The pressure of GaAs (CsCl type) is to be brought to 11 GPa, within 1 GPa, by choosing the volume per atom. Calculations use PBEsol in the unnamed plane-wave code. Only the settings 16.027, 17.513, 17.524, 18.129 and 18.441 Å³ are available for calculation.

The search starts at 18.441 Å³, which gives -2 GPa. The search has so far given a value that is too low. We used the fact that a smaller volume means a higher pressure to choose the next setting. That setting is 17.524 Å³. The result is 2 GPa. From a straight line through the last two results, the target lies at about 15.461 Å³. The next run is at 16.027 Å³ and gives 11 GPa. The target is met within the tolerance. The search ends with this run.